Using PBEsol+D3(BJ)+ATM in GPAW 26.7.0, I compute the density of one candidate after another among 11 crystals of two elements until one is at 8.368 g/cm³ to within 0.300 g/cm³.

The mean atomic mass is already known for every candidate and is listed below.

| candidate | structure | mean atomic mass (u) |
|---|---|---|
| AlRh | CsCl type | 65 |
| Ti2O | CdI2 type | 37 |
| TiO | Pm-3m | 32 |
| HfN | zinc blende | 96 |
| TiAu | P4/nmm | 122 |
| CdO2 | CdI2 type | 48 |
| BN | wurtzite | 12 |
| PbF2 | fluorite | 82 |
| TaRu | P4/mmm | 141 |
| NbB2 | P6/mmm | 38 |
| PtS | P4_2/mmc | 114 |

Among crystals of two elements, a higher mean atomic mass has mostly gone with a higher density in earlier results, so I let that guide the choice.

I started with CdO2 and got 7.018 g/cm³. Below target. Next candidate: AlRh, mean atomic mass 65 u, which is higher. It gives 8.334 g/cm³. Good enough: this crystal meets the target, and it took two runs.